**Tuning the density of InAg2Sn (P3m1) by biaxial strain in the (0001) plane**

At which biaxial strain in the (0001) plane does the density of InAg2Sn (P3m1) reach 9.04 g/cm³, within 0.02 g/cm³? This was determined by PBEsol calculations in the unnamed plane-wave code. The available settings are limited to -2, -1, 0, +1 and +2 %.

The search begins at 0 %, where the result is 8.93 g/cm³. So far the value is too low. It is known that stretching a crystal usually lowers its density. The search therefore continues with -2 %, and the result is 9.12 g/cm³. A linear estimate from the last two results places the target near -1.2 %, so the next run is made at -1 %, yielding 9.03 g/cm³. This result is close enough to the target, within the stated tolerance, and the search ends at this point.